At which pressure does the lattice parameter c of Ge2SeS (R-3m) reach 18.78 Å, within 0.01 Å? We answer this with PBEsol calculations in GPAW. The settings you can choose from are 0, 0.5, 1 and 2 GPa, and nothing in between can be run.

Our first run is at 2 GPa. The result is 18.66 Å. We move to 1 GPa, since the value so far is too low and pressure usually shortens the lattice parameters. This run gives 18.74 Å. A straight line through the last two runs reaches the target at about 0.50 GPa. The nearest available setting is 0.5 GPa, which gives 18.78 Å. The result is within the tolerance, and the search is finished after three runs.